Calculations with AM05 in SIESTA 5.4.2 determine the pressure at which GeSe (rock salt) has a lattice parameter a of 5.6463 Å, to within 0.0050 Å. The available settings are limited to 0, 1, 2 and 4 GPa.

First run, at 4 GPa: 5.5383 Å. Pressure usually shortens the lattice parameters. With the value too low, the next run uses 1 GPa and gives 5.6149 Å.

From a straight line through the two latest results, the target is expected near -0.2 GPa. At 0 GPa, the nearest setting available, the result is 5.6452 Å. This meets the target of 5.6463 Å within tolerance, so no further runs are needed.